# Finding the pressure at which Cd5Te3Se2 (I-4m2) reaches a set lattice parameter a

For Cd5Te3Se2 (I-4m2) I look for the pressure that brings the lattice parameter a to 4.458 Å, give or take 0.005 Å, using PET-OMat-S in UPET 0.3.1. I can only run the calculations at 0, 1, 2, 3 and 4 GPa.

At 0 GPa the first run gives 4.570 Å. The last result is too high, and pressure usually shortens the lattice parameters. I therefore chose 1 GPa as the next setting. Result: 4.534 Å. A straight line through the last two runs reaches the target at about 3.1 GPa. The nearest available setting is 3 GPa, which gives 4.473 Å. That moved the right way but not far enough, so I go further, to 4 GPa. It gives 4.448 Å. I end the search without a match. 4.458 Å lies between the results for 3 GPa and 4 GPa, which are neighbours, yet both miss by more than the tolerance. 4 GPa comes nearest with 4.448 Å. Interpolating linearly between them, I would expect 4.458 Å at about 3.6 GPa.